Goal: find, among 12 crystals of three elements, a crystal whose effective electron mass is 0.550 mₑ give or take 0.030 mₑ. Method: PBEsol, code: GPAW 26.7.0, one crystal per run.

Earlier calculations give the minimum direct gap for each candidate, as listed below.

```
candidate  structure  minimum direct gap (eV)
ZrHf2O6        P-3m1                     3.67
Ti2GeO6           C2                     3.85
Si3PbC4         Pmm2                     1.14
NaLiH2        P4/mmm                     3.75
Ca2SbBr        P-6m2                     1.36
MgZn4O5         P3m1                     0.89
SrCaO2          R-3m                     3.55
MgZnSe2       Pmn2_1                     1.82
CsAu2Br3        Cmcm                     1.45
Cd8Te7Se        Pmm2                     0.55
Ga2GeS         I-42d                     0.65
Ca3ReH7     P6_3/mmc                     1.33
```

For crystals of three elements, earlier results show an effective electron mass that is mostly larger where the minimum direct gap is larger. We let this guide which candidate to try. Our first calculation is for Ti2GeO6: 1.803 mₑ. Too high. The next candidate is Cd8Te7Se, with a smaller minimum direct gap of 0.55 eV, and it gives 0.053 mₑ. A straight line through the last two results puts the target at a minimum direct gap of about 1.49 eV. Of the candidates left, CsAu2Br3 comes nearest (1.45 eV), and it gives 0.364 mₑ. From the two latest results, a straight line gives a minimum direct gap of roughly 1.99 eV. Among those left, MgZnSe2 is nearest with 1.82 eV, and its result is 0.142 mₑ. The value for MgZnSe2 moved the wrong way, which shows that the minimum direct gap is not the whole story. We keep going. Since we fell short, we look for a larger minimum direct gap. SrCaO2, at 3.55 eV, gives 0.534 mₑ. That is close enough to 0.550 mₑ, and this crystal is the one we were after.